What biaxial strain in the (010) plane puts the in-plane stress of Ni3Cu5 (P2/m) at 2.9 GPa? Within 0.3 GPa is good enough. We try settings one by one with SevenNet-0 in SevenNet 0.13.0. We can't pick any setting we like. We can run at -1.5, -0.75, +0.75 and +1.5 %, and only there.

At −0.75 %, the result is −1.5 GPa. That's our starting point. Right now we are too low. Here is the physics: more stretching needs more tensile stress. That points to +1.5 %. The result is 2.9 GPa. That is within the tolerance. We stop here.